At which strain along [100] under uniaxial stress does the transverse strain of MgZnO2 (Cm) reach 0.5 %, within 0.1 %? Calculations with PBE in VASP can answer this. Runs were possible at a fixed set of settings only. These were -1.5, -0.75, +0.75 and +1.5 %.

A first calculation at +0.75 % gives −0.2 %.

It is known that a crystal that is stretched in one direction usually shrinks across it. With the value too low, the search turns to −0.75 %. The result there is 0.2 %.

A linear estimate puts the target at roughly −1.87 %. We try −1.5 %, the nearest setting, and get 0.5 %.

The target is reached, and the search ends after three runs.